We ask at which share of P replaced by As the density of Ni2P (P-62m) reaches 7.64 g/cm³, within 0.06 g/cm³, and answer this with calculations using PBEsol in Quantum ESPRESSO 7.5. Only the settings 0, 33.3, 66.7 and 100 % enter the calculations, so the answer must come from among them.

The search starts at 33.3 %, where the result is 8.05 g/cm³.

The value lies above the target. One run alone does not reveal the direction, so we try 100 % next and obtain 8.77 g/cm³.

The last step goes the wrong way, so the next run lies on the other side, at 0 %, and gives 7.63 g/cm³.

With this result inside the tolerance, the search concludes.

All of these runs appear in the following table, in the order in which they were carried out.

| share replaced (%) | density (g/cm³) |
|---|---|
| 33.3 | 8.05 |
| 100 | 8.77 |
| 0 | 7.63 |